## Finding the pressure at which Sr2ZrHfO6 (P4/mmm) reaches a target lattice parameter c

The goal is a lattice parameter c of 8.16 Å for Sr2ZrHfO6 (P4/mmm), within 0.01 Å, by adjusting the pressure. The runs below were done with PBEsol in VASP 6.6.1. Of all the settings one might want, only 0, 2.5, 5 and 10 GPa can actually be computed.

The first run, at 0 GPa, gives 8.23 Å.
So far the result is too high, and because pressure usually shortens the lattice parameters, the search moves to 5 GPa. That run gives 8.16 Å.
That falls within the tolerance around the target, which ends the search.